We determine the pressure at which SiGeO4 (P-6m2) has a lattice parameter a of 5.3992 Å. The tolerance is 0.0050 Å. Calculations use rigid-ion Morse as implemented in LAMMPS. Calculations are available only at 0, 2, 4 and 8 GPa.

The initial setting is 0 GPa. It yields 5.4305 Å. The result to date is too high. The next step follows from the fact that pressure usually shortens the lattice parameters. Setting 4 GPa gives 5.3758 Å. A straight line through the last two runs reaches the target near 2.3 GPa. The nearest available setting is 2 GPa. It gives 5.4022 Å. This is within the tolerance, so no further run is needed.